Which of 10 crystals that contain zirconium has a formation energy of -1.2200 eV/atom, within 0.1000 eV/atom? The formation energy is determined for one candidate at a time with VASP using r2SCAN.

For each of the candidates, the mean nearest-neighbour distance has already been calculated in earlier work, and these values are collected in the table below.

| candidate | structure | mean nearest-neighbour distance (Å) |
|---|---|---|
| BaZrTi2O7 | Imma | 2.0203 |
| ZrRuTe | half-Heusler | 2.7254 |
| ZrHfSN2 | Cm | 2.2170 |
| ZrWN | Cm | 2.1276 |
| SrZrO3 | R-3c | 2.1838 |
| ZrTiSi2 | Cmmm | 2.6383 |
| Zr2HfPb3S9 | Cmmm | 2.5745 |
| BaZr2PbO6 | P4/mmm | 2.2600 |
| ZrHf7Si8 | Pmmm | 2.6995 |
| KYZr2O6 | Amm2 | 2.1447 |

Earlier results for crystals that contain zirconium show that those with a larger mean nearest-neighbour distance mostly have a higher formation energy, and this trend guided the choice of candidates.

The search starts with BaZrTi2O7, for which the calculation gives -3.3554 eV/atom. Too low a result leads next to ZrTiSi2, whose mean nearest-neighbour distance of 2.6383 Å is larger, and the calculation gives -0.5039 eV/atom. Because the last value is too high, Zr2HfPb3S9 is chosen next for its smaller mean nearest-neighbour distance of 2.5745 Å, yielding -1.1644 eV/atom. This value matches the target of -1.2200 eV/atom within the tolerance, so this crystal is the one sought.